Selecting from crystals that contain magnesium by density

The density is to be 6.0 g/cm³, within 0.1 g/cm³, for one of 13 crystals that contain magnesium. Candidates are calculated singly with PBEsol, using VASP. The mean atomic mass, already known for each candidate, is listed below.

```
candidate,structure,mean atomic mass (u)
MgHg,CsCl type,112.45
MgHgAs2O7,C2,44.25
Y2MgGeSb,Pmc2_1,79.30
MgHfO3,P4mm,50.16
MgF2,P4_2/mnm,20.77
MgCd4S5,I-4m2,63.42
Mg3Pb3Se2S4,Cm,81.72
Mg4H5F3,Imm2,13.27
MgCd4HgS6,Cm,72.24
Mg2Zn3O5,I-4m2,32.47
LiMgMn3ZnO8,R3m,27.82
Mg3Cd5Hg2Se8S2,Pm,86.60
MgZnCd2S4,I-4,55.34
```

In earlier results for crystals that contain magnesium, the mean atomic mass and density mostly rise together, a higher mean atomic mass going with a higher density. This shapes the choice.

We begin with MgF2, which gives 3.2 g/cm³. Too low. We therefore take MgCd4HgS6, whose mean atomic mass is higher (72.24 u), and obtain 4.9 g/cm³. A straight line through the last two results puts the target at a mean atomic mass of about 105.54 u. Of those left, MgHg is nearest (112.45 u) and gives 9.2 g/cm³. Linearly, the target corresponds to a mean atomic mass of about 82.53 u. Among the remaining crystals, Mg3Pb3Se2S4, with 81.72 u, is nearest. It gives 6.0 g/cm³. This crystal therefore meets the requirement, which ends the search.